## Finding a wanted in-plane Young's modulus among single layers

Here we go through 15 single layers, calculating the in-plane Young's modulus of one at a time with PBE in CP2K, until one reaches 124.54 N/m within 4.00 N/m. The table below lists the mean nearest-neighbour distance of each candidate, taken from earlier calculations.

| candidate | mean nearest-neighbour distance (Å) |
|---|---|
| Bi2Te2Se | 3.091 |
| Ga3P2N | 2.004 |
| Mo2Se3S | 2.489 |
| CdSnCl6 | 2.527 |
| GaInTe2 | 2.732 |
| GeIBr | 2.913 |
| ScSbTeSe2 | 2.835 |
| Si5C3 | 1.860 |
| GeSnC2 | 1.924 |
| BSb | 2.159 |
| Cd2SeS | 2.712 |
| SiTe2 | 2.734 |
| BAs | 1.957 |
| HfS3 | 2.341 |
| BP | 1.852 |

Earlier results for single layers show that those with a larger mean nearest-neighbour distance mostly have a lower in-plane Young's modulus. This guides the choice of candidates.

First we calculate GaInTe2 and obtain 45.87 N/m.

That falls short. A crystal with a smaller mean nearest-neighbour distance is next, namely GeSnC2 at 1.924 Å, giving 116.13 N/m.

Too low, so we pick a smaller mean nearest-neighbour distance. For BP, with 1.852 Å, we get 136.85 N/m.

Since the value is too high, we move to Si5C3, which has a larger mean nearest-neighbour distance (1.860 Å). The result is 126.64 N/m.

This is the crystal we were after, which ends the search after four runs.